Searching sheets that contain selenium for a target band gap

We seek, among 15 sheets that contain selenium, a crystal whose band gap equals 0.560 eV to within 0.040 eV. Each candidate is computed in turn with PBE+D3 in CP2K 2026.2. As a starting point, the table below gives the mean nearest-neighbour distance of each candidate from earlier calculations.

| candidate | form | mean nearest-neighbour distance (Å) |
|---|---|---|
| Ga2SeS | single layer | 2.42 |
| Bi3Se4 | single layer | 2.93 |
| InSe | single layer | 2.68 |
| In2SeS | 2 layers | 2.61 |
| GaSe | 4 layers | 2.47 |
| BiSbTe2Se | parallel, Te over Te | 3.04 |
| In2TeSe | single layer | 2.77 |
| Bi2Se3 | single layer | 2.92 |
| Sb4Se3S3 | single layer | 2.59 |
| In2Se3 | single layer | 2.73 |
| GaInSe2 | 2 layers | 2.59 |
| GaInTeSe | single layer | 2.65 |
| SnSeS | 4 layers | 2.67 |
| Bi2Se2S | 2 layers | 2.90 |
| InBiSe3 | single layer | 2.79 |

For sheets that contain selenium, earlier results show that a larger mean nearest-neighbour distance mostly goes with a smaller band gap. This trend guides the choice of the next candidate.

Starting with Bi2Se3 yields 0.901 eV. Next is BiSbTe2Se, whose mean nearest-neighbour distance of 3.04 Å is larger. Its result is 0.585 eV. Matching the target of 0.560 eV, this crystal is the one sought, found after two runs.